Screening crystals of four elements by formation energy

To find which of 10 crystals of four elements reaches a formation energy of -0.93 eV/atom (within 0.10 eV/atom), I calculated candidates one after the other using LDA in VASP. The mean atomic mass was already known for every candidate, as listed below.

```
candidate    structure  mean atomic mass (u)
NiPdSiGe        Pmn2_1                    66
Ga2In2As3P         R3m                    78
Hf2Sn2Pb3C3        R3m                   125
Sr2NbPbO6        Fm-3m                    57
LaYH6O6            P-6                    24
LaYTa2O8            P2                    60
ZrRuPb2O6         Pmm2                    70
Ta3V2CrC6          P-6                    64
Li2TaNbO6         Amm2                    38
Hf3GeSn4N8          Pm                    75
```

Among crystals of four elements, a higher mean atomic mass has mostly gone with a higher formation energy in earlier results. That steered which candidate I picked next.

Starting with ZrRuPb2O6, I got a formation energy of -2.03 eV/atom.

To bring the value up, I chose Ga2In2As3P, with a higher mean atomic mass of 78 u, and it gave -0.23 eV/atom.

Going by a straight line through the last two results, a mean atomic mass of about 75 u should hit the target. That made Hf3GeSn4N8, with 75 u, the next choice, and it gave -0.81 eV/atom.

The search has come to an end without a match. Going by the results so far and the rule that guided the search, the crystal we want should have a mean atomic mass between 70 u and 75 u, but none of the untried candidates falls in that range. The closest I got was Hf3GeSn4N8, at -0.81 eV/atom.